Calculations with PBE in VASP are used to determine the thickness of a film with (001) faces at which MgC2 (I4/mmm) has an electron affinity of 4.55 eV, to within 0.05 eV. No settings other than 5.6, 8.4, 11.3 and 14.1 Å were considered in the runs.

Starting at 5.6 Å, the result is 3.63 eV. Starting from an end setting, the search obtained a value below the target, so only settings on the opposite side remain under consideration. Of these, 8.4 Å is taken next and gives 4.12 eV. The value approached the target but did not reach it. Moving on to 11.3 Å, the result is 4.36 eV. The direction was correct, though the step was not large enough. At 14.1 Å, further on, the value is 4.53 eV. This meets the target of 4.55 eV within the tolerance, which concludes the search after four runs.